Choice of pressure to reach a specified mean nearest-neighbour distance for SiO2 (P3_121)

The question addressed here is which pressure gives SiO2 (P3_121) a mean nearest-neighbour distance of 1.619 Å, to within 0.001 Å. Runs are carried out with PBE in VASP. Runs may be carried out at 0, 3, 6 and 12 GPa, and at no other settings.

Starting at 0 GPa yields 1.625 Å. It is known that pressure usually brings the atoms closer together. With the present value too high, the search therefore moves to 6 GPa, which returns 1.619 Å. The target is reached to within tolerance, and the search ends.